The aim is to find the pressure at which the lattice parameter a of MnCoNi6 (R-3m) reaches 3.9042 Å, within 0.0040 Å. This is determined from PBEsol calculations in VASP. The available settings are limited to 0, 4, 8 and 16 GPa.

Starting at 0 GPa, the result is 3.9286 Å. The value so far is too high. Since pressure usually shortens the lattice parameters, the next setting is 4 GPa, which gives 3.9041 Å. With this result the target of 3.9042 Å is met within the tolerance, after two runs in total.